Problem: find the biaxial strain in the (0001) plane for which the density of In4Te2SeS (P3m1) is 5.56 g/cm³, within 0.01 g/cm³. Method: calculations with PET-MAD-S 1.6+D3(BJ), carried out in UPET 0.3.1. Keep in mind that the crystal can be computed at -1.5, -0.75, 0, +0.75 and +1.5 % only.

At 0 %, the first calculation gives 5.45 g/cm³.
It is known that stretching a crystal usually lowers its density. Since the value so far is too low, this points the search toward -1.5 %, and that setting gives 5.56 g/cm³.
That result is close enough to 5.56 g/cm³, and the search stops after two runs.